The task is to set the share of Se replaced by S so that the formation energy of VTl3Se4 (I-43m) is -0.57 eV/atom, give or take 0.01 eV/atom. We use PBEsol calculations in Quantum ESPRESSO 7.5. The runs are limited to 0, 25, 50, 75 and 100 %.

The first run is at 50 %. It gives -0.54 eV/atom.
This is above the target. We cannot yet tell which way to move. A second run at 75 % gives -0.57 eV/atom.
The target of -0.57 eV/atom is met at 75 %, with -0.57 eV/atom. In total we made two runs.